# Finding the biaxial strain in the (11-20) plane that gives Cd2SeS (P3m1) a target maximum zone-centre phonon frequency without LO shift

The aim of this search is to find the biaxial strain in the (11-20) plane at which the maximum zone-centre phonon frequency without LO shift of Cd2SeS (P3m1) reaches 256.0 cm⁻¹, within 1.0 cm⁻¹. Each run is a PBEsol calculation in VASP 6.6.1. The set of settings for which runs can be carried out is fixed to -1.5, 0, +1.5 and +3 %.

Starting at -1.5 %, the calculation returns 268.4 cm⁻¹. Because the first run was made at an extreme setting and came out too high, every remaining choice lies on one side of it. The workflow therefore moves to +1.5 %, and this run returns 256.6 cm⁻¹. That is close enough to the target of 256.0 cm⁻¹, and the search stops after two runs.